Target: an ionisation energy of 7.647 eV, with a tolerance of 0.050 eV. Candidates: 8 films that contain oxygen. Each is calculated in turn with TM in VASP 6.6.1. The geometries were taken from an earlier relaxation with HSE06.

For each candidate, the band gap from earlier calculations is listed here.

```
candidate        crystal structure    film  band gap (eV)
Ga2O3(010)                    Pbcn  10.0 Å            1.2
GaBiTeO6(11-20)               P312   5.2 Å            2.6
HfO2(110)                   P2_1/c  10.8 Å            2.8
SrTa2O6(10-11)               P-31m  10.4 Å            4.3
ZnSiO3(11-20)                  R-3   9.5 Å            3.0
NbGaO4(001)                   P2/c   9.9 Å            2.8
CaSnO3(10-11)                  R-3  13.6 Å            1.9
ScZrTaO6(100)               P4_2nm   4.8 Å            4.0
```

Earlier results for films that contain oxygen point to a trend. A larger band gap mostly comes with a higher ionisation energy, so we pick candidates accordingly. The first candidate is GaBiTeO6(11-20), with an ionisation energy of 7.228 eV. Because the result is too low, ZnSiO3(11-20) is calculated next. Its band gap of 3.0 eV is larger, and it yields 7.124 eV. With ZnSiO3(11-20), the value moved the wrong way despite the guide, which shows that the band gap does not decide everything. We carry on. Because the result is too low, ScZrTaO6(100) is calculated next. Its band gap of 4.0 eV is larger, and it yields 7.680 eV. The value is within the tolerance, so the search ends with this crystal after three runs.